# Locating a target density among crystals of space group C2/m

One at a time, candidates from 13 crystals of space group C2/m are calculated with PBE in the unnamed code until one shows a density of 22.1 g/cm³, within 0.3 g/cm³.

The mean atomic mass of each candidate is already known and is listed below.

| candidate | mean atomic mass (u) |
|---|---|
| P | 30.97 |
| TiSi2 | 34.68 |
| HfPb2Sb3 | 159.70 |
| Li2AlO | 14.22 |
| CdS2 | 58.84 |
| Mn | 54.94 |
| Ga | 69.72 |
| Y4S3N2 | 53.31 |
| SiGe3O8 | 31.16 |
| CaB | 25.44 |
| Os | 190.23 |
| Zr2NbTe4 | 112.25 |
| Rb | 85.47 |

The choice of candidates rests on earlier results for crystals of space group C2/m: in these, a higher mean atomic mass usually comes with a higher density. The calculation for the first candidate, Ga, yields 6.0 g/cm³. Since the value is too low, Os is chosen next for its higher mean atomic mass of 190.23 u. It yields 22.0 g/cm³. It is thus the crystal that was looked for.